Setting the density of NbAl3 (I4/mmm) by variation of pressure

Task: find the pressure at which NbAl3 (I4/mmm) has a density of 5.062 g/cm³ (tolerance 0.020 g/cm³). Calculations are run with PBEsol in the unnamed code. The available settings are limited to 0, 5, 10 and 15 GPa.

The first run is made at 0 GPa. Result: 4.609 g/cm³. Result so far: too low. It is known that pressure raises the density. Accordingly, 5 GPa was run next and gave 4.773 g/cm³. By a straight line through the two latest results, the target lies at about 13.8 GPa. The run at 15 GPa, nearest to it, gives 5.060 g/cm³. The value is within the tolerance, and the search was stopped here, after three runs.